We determine the biaxial strain in the (001) plane at which the density of NaLiSn4As4 (P2/m) reaches 5.323 g/cm³ to within 0.009 g/cm³, using PBE calculations in the unnamed plane-wave code. No settings other than -1.6, -0.8, 0, +0.8 and +1.6 % were included in the calculations.

An initial run at 0 % yields 5.214 g/cm³. The present value is too low. Because stretching a crystal usually lowers its density, the appropriate next setting is −0.8 %, and this yields 5.264 g/cm³. A linear estimate based on the last two runs places the target near −1.74 %. The closest setting available is −1.6 %, which yields 5.320 g/cm³. As this matches 5.323 g/cm³ within the tolerance, the procedure is complete after three runs.